One at a time, 14 crystals of two elements are calculated with PBEsol in the unnamed plane-wave code until one reaches a Young's modulus of 175.65 GPa, within 10.00 GPa.

The volume per atom of every candidate is known from earlier calculations:

```
candidate   structure  volume per atom (Å³)
Ni3S4           Fd-3m                14.391
FeCu3      Cu3Au type                11.465
Ta5Mo3         P4/mmm                16.618
MoN            P6_3mc                 9.821
TiTa             Cmmm                17.037
ZrPt8          I4/mmm                15.433
TiNb             Cmmm                16.936
Ge7Pb            Pmm2                24.848
SrSi2            R-3m                24.251
CuRu3           P-6m2                13.043
CoRu           P4/mmm                11.722
CuRh3           P-6m2                13.136
CoW              R-3m                13.141
LiNi8          I4/mmm                10.387
```

Within crystals of two elements, earlier results indicate that the Young's modulus is mostly lower where the volume per atom is larger. This guides which candidate comes next.

Candidate one is TiTa, at 118.43 GPa.

A smaller volume per atom should raise the result, so ZrPt8 (15.433 Å³) follows and gives 257.61 GPa.

A straight line through the last two results puts the target at a volume per atom of about 16.378 Å³. Of the remaining candidates, Ta5Mo3 comes nearest, at 16.618 Å³, and gives 179.99 GPa.

This crystal fits the target, and no further candidates are needed.